For KMgF3 (cubic perovskite), the aim is to find the biaxial strain in the (110) plane at which the volume per atom comes to 13.12 Å³ within 0.02 Å³. Calculations with PBE, carried out in Quantum ESPRESSO, settle the matter. The calculations, however, can be carried out only at the settings -1, -0.5, 0, +0.5 and +1 %, and the answer must therefore be sought among these values.

A first calculation at 0 % yields 13.29 Å³. It is known that stretching a crystal usually gives it more volume. With the current value too high, this fixes the side on which the search must continue, and the run with -1 % returned 13.11 Å³. That is close enough to 13.12 Å³, so no further run is needed. If one interpolates between the runs, the value of exactly 13.12 Å³ corresponds to about -0.944 %.